Worked exercise: using PBE in VASP, determine the biaxial strain in the (001) plane for which the volume per atom of Al3Ga2As3P2 (Cm) equals 22.777 Å³ to within 0.050 Å³. Only the settings 0, +1.2, +2.4 and +3.6 % can be computed. Intermediate values are not available.

We begin at 0 % and obtain 22.464 Å³. As the current value is too low and stretching a crystal usually gives it more volume, the search moves to +1.2 %. This gives 22.773 Å³. The value is now close enough to 22.777 Å³, and no further runs are needed.